**RuAs2 (Pnnm): setting the volume per atom by varying the strain along [010] under uniaxial stress**

The question is at which strain along [010] under uniaxial stress the volume per atom of RuAs2 (Pnnm) reaches 16.72 Å³, within 0.02 Å³. This is answered by calculations with PBEsol in VASP 6.6.1. The available settings are limited to -1.5, -0.75, 0, +0.75 and +1.5 %.

A first calculation was made at 0 %, giving 16.57 Å³.
The value so far is too low. Since stretching a crystal usually gives it more volume, the next run uses +1.5 %, which gives 16.73 Å³.
That lies within the tolerance, and no further runs were needed.